The task is to find, among 9 crystals that contain titanium, a crystal with a formation energy of -1.48 eV/atom, to within 0.10 eV/atom, calculating one candidate at a time with PBE in SIESTA.

Here is the volume per atom for each candidate, taken from earlier calculations:

| candidate | structure | volume per atom (Å³) |
|---|---|---|
| TiW2CN2 | P-6m2 | 10.24 |
| TiTaO4 | I4_1md | 11.47 |
| Ti3VO6 | R3 | 10.47 |
| Zr2TiNbSi8 | Pmm2 | 15.82 |
| Ti2VCN2 | Imm2 | 9.52 |
| TiWC2 | P3m1 | 12.48 |
| Ti2MoCN2 | Imm2 | 10.01 |
| HfTiBC | Pmc2_1 | 11.26 |
| TiSiGe | C2/c | 15.28 |

We lean on earlier results for crystals that contain titanium here, which show that those with a larger volume per atom mostly also have a higher formation energy.

1. Our first pick is TiW2CN2. It comes out at -0.90 eV/atom.
2. The result is too high, so a crystal with a smaller volume per atom comes next: Ti2VCN2, with a volume per atom of 9.52 Å³. It gives -1.42 eV/atom.

So this is the crystal we were looking for.